This section follows a search among 12 point defects in crystals that contain aluminium for a substitution energy of 2.907 eV, within 0.300 eV, in which the candidates are calculated one at a time with MACE-MPA-0+D3(BJ) in MACE.

The table below gives the change in volume per atom of every candidate, taken from earlier calculations.

```
candidate,crystal structure,defect,change in volume (%)
Al3SbAs2,P3m1,"Sn-doped, cell of 24 atoms",0.3
Al2O3,R-3c,"Zn-doped, cell of 40 atoms",1.6
Al2Ru,Fddd,"Fe-doped, cell of 48 atoms",-0.4
AlGaO3,C2/m,"In-doped, cell of 30 atoms",4.0
InAlN2,P3m1,"O-doped, cell of 36 atoms",0.5
Y3AlN4,R-3m,"O-doped, cell of 32 atoms",-0.5
Al4GaSb2As3,Imm2,"Si-doped, cell of 30 atoms",-0.8
Al4TeSeS2,P3m1,"Sn-doped, cell of 32 atoms",1.1
GaAlN2,Pmn2_1,"C-doped, cell of 32 atoms",0.4
Al2In3As5,R3m,"Hg-doped, cell of 40 atoms",-0.1
YScAl2N4,R-3m,"O-doped, cell of 32 atoms",-0.2
MnAlFe2,Immm,"Pb-doped, +0.75% biaxial strain in the (100) plane, cell of 32 atoms",1.7
```

Among point defects in crystals that contain aluminium, a larger change in volume per atom has mostly gone together with a higher substitution energy in earlier results. The search makes use of this tendency.

The search starts with Si-doped Al4GaSb2As3, and the result is 1.057 eV. To raise the result, a crystal with a larger change in volume per atom is chosen, namely Hg-doped Al2In3As5 at -0.1 %, and it yields 0.782 eV. That Hg-doped Al2In3As5 moves the result away from the target runs against the rule of thumb and indicates that more than the change in volume per atom is involved. The search continues from here. As the last result is too low, we move to Sn-doped Al4TeSeS2, whose change in volume per atom is larger at 1.1 %, and obtain 0.865 eV. The value is below the target, and the next candidate is therefore Pb-doped MnAlFe2, whose change in volume per atom of 1.7 % is larger. Its result is 3.055 eV. This is the crystal that was sought, and the search ends here.